Control of the biaxial strain in the (0001) plane to set the volume per atom of Ti2AlN (P6_3/mmc)

We determine the biaxial strain in the (0001) plane at which the volume per atom of Ti2AlN (P6_3/mmc) reaches 13.32 Å³ within 0.04 Å³, using PET-OMAD-S calculations in UPET 0.3.1. Calculations are available only at the following settings: -2.4, -1.2, 0, +1.2 and +2.4 %.

The first setting, 0 %, yields 12.86 Å³.

It is known that stretching a crystal usually gives it more volume. As the value so far is too low, the search moves to +2.4 %, which gives 13.31 Å³. This lies within the tolerance, and the search ends.